At which strain along [001] under uniaxial stress does the density of TaNO (P2_1/c) come to 11.11 g/cm³, within 0.01 g/cm³? Calculations with PET-OMAD-S in UPET answer this. Results are available for -3.6, -2.4, -1.2 and 0 %, and nowhere in between.

Starting at -3.6 % gives a value of 11.26 g/cm³.
The value so far is too high. Since stretching a crystal usually lowers its density, the next run uses -1.2 %, which gives 11.11 g/cm³.
This is within the tolerance, so the search ends here.